## On the biaxial strain in the (001) plane required for a given band gap of Si3Sn (P-4m2)

Calculations with G0W0@PBE, performed in VASP, are used to determine the biaxial strain in the (001) plane at which Si3Sn (P-4m2) attains a band gap of 0.68 eV, to within 0.02 eV. Prior to these calculations, all structures were relaxed with PBE. The set of settings at which calculations were possible is limited to -1.6, -0.8, 0, +0.8 and +1.6 %.

At +1.6 %, the initial run yields 0.77 eV.

A value that is too high at an extreme setting leaves only one direction open. Accordingly, 0 % was examined next, and it gave 0.60 eV.

A straight line through the preceding two runs meets the target at approximately +0.75 %. Since +0.8 % is the nearest setting available, the calculation is made there, giving 0.69 eV.

This value meets the target of 0.68 eV within the tolerance, so no further runs are required.